The search ran over 11 point defects in crystals that contain aluminium, looking for a substitution energy of −0.510 eV within 0.080 eV. Candidates were calculated one after another with PBEsol in the unnamed code. Here is the change in volume per atom for each candidate, as known from earlier calculations.

```
candidate    crystal structure                                                                defect  change in volume (%)
NbAlO4                    Pbcn                                            Cl-doped, cell of 48 atoms                  2.08
Ba3AlAs3                  Cmce                                             K-doped, cell of 28 atoms                 −0.23
AlIn5N6                   P3m1                                            Se-doped, cell of 36 atoms                  4.10
ZnAl4Ni                   I422                                            Cd-doped, cell of 24 atoms                  2.70
Ti5Al2C3                  R-3m                                            Si-doped, cell of 40 atoms                 −0.88
Zr3AlIn2                P4/mmm                                            Zn-doped, cell of 24 atoms                 −0.37
TiNbAl2Ru4                R-3m                                            Hf-doped, cell of 32 atoms                  0.50
AlGaPN                     R3m                                            Ge-doped, cell of 28 atoms                  2.08
Ti3AlC2               P6_3/mmc                                             V-doped, cell of 48 atoms                 −0.68
TaNbAl6                   Cmmm  Zr-doped, −0.75% biaxial strain in the (010) plane, cell of 32 atoms                  0.69
Al4Ga4As5P3                 Pm                                            Ge-doped, cell of 32 atoms                  0.86
```

For point defects in crystals that contain aluminium, earlier results suggested that when the change in volume per atom was larger, the substitution energy was mostly higher too. That steered the choice. We started with Se-doped AlIn5N6, which gave 0.655 eV. It was too high, so we went for a crystal with a smaller change in volume per atom. That was Cd-doped ZnAl4Ni, at 2.70 %, and it came out at 1.233 eV. For Cd-doped ZnAl4Ni the value went the wrong way, which showed that change in volume per atom did not tell the whole story. The search continued. With the result above the target, we chose Hf-doped TiNbAl2Ru4, which had a smaller change in volume per atom at 0.50 %, and got −0.119 eV. Joining the last two results with a straight line, we put the target at a change in volume per atom of roughly −0.14 %. We took K-doped Ba3AlAs3, the closest one left at −0.23 %, and got 1.910 eV. This time the rule of thumb failed. K-doped Ba3AlAs3 took us further from the target, so the change in volume per atom was not all that counted. We kept going. Since the result was above the target, we moved to a smaller change in volume per atom and took Si-doped Ti5Al2C3 (−0.88 %), which gave −0.557 eV. So this was the crystal we had been looking for.